Calculations with LDA (VWN) in FLEUR were used to find the biaxial strain in the (001) plane at which the minimum direct gap of GaP (zinc blende) came to 1.35 eV, to within 0.02 eV. The geometries used here came from an earlier relaxation with PBEsol. Runs were available for -1, 0, +1 and +2 %, and only for these.

At 0 %, the starting point, the result was 1.68 eV.

Since the result was too high and a single run gave no direction, a second run followed at -1 %. The result was 1.73 eV.

Since the last change went in the wrong direction, the search turned to +1 %. The result was 1.52 eV.

The straight line through the last two points crossed the target at about +2.6 %. At +2 %, the nearest setting, the result was 1.36 eV.

This lay close enough to 1.35 eV, and the search was ended after four runs.